Mg2Ge (antifluorite): setting the shear modulus with the share of Ge replaced by Sn

The question here is at which share of Ge replaced by Sn the shear modulus of Mg2Ge (antifluorite) reaches 37.6 GPa, within 0.7 GPa. We answer it with PBEsol calculations in VASP. The available settings are limited to 0, 25, 50, 75 and 100 %.

We start at 100 % and get 29.0 GPa. The first run already used a setting at one end of the range, and its result came out too low. That leaves only the settings on one side, so the next run uses 75 %, which gives 29.1 GPa. Still short of the target, though closer. Going further, to 50 %, we obtain 33.3 GPa. Drawing a straight line through the last two results, we expect the target near 24 %. We take the closest available setting, 25 %, and get 38.1 GPa. This is close enough to the target, and no further runs are needed.